Tuning the volume per atom of ZrHf4C5 (R-3m) through the biaxial strain in the (0001) plane

The aim of this part of the work was to locate the biaxial strain in the (0001) plane for which the volume per atom of ZrHf4C5 (R-3m) equals 12.639 Å³ within a tolerance of 0.040 Å³. The calculations were carried out with PBE in SIESTA. Since runs are possible only at -2, -1, 0, +1 and +2 %, the answer is restricted to these values.

At 0 %, the initial run gives 12.719 Å³.

It is known that stretching a crystal usually gives it more volume. As the current result was too high, this pointed to -1 % as the next setting, and the run there gave 12.534 Å³.

The search ended without a suitable setting. The results for the neighbouring settings -1 % and 0 % bracket the target of 12.639 Å³, but neither lies within the tolerance. The closer of the two is 0 %, at 12.719 Å³, and linear interpolation between them places the target at about -0.4 %.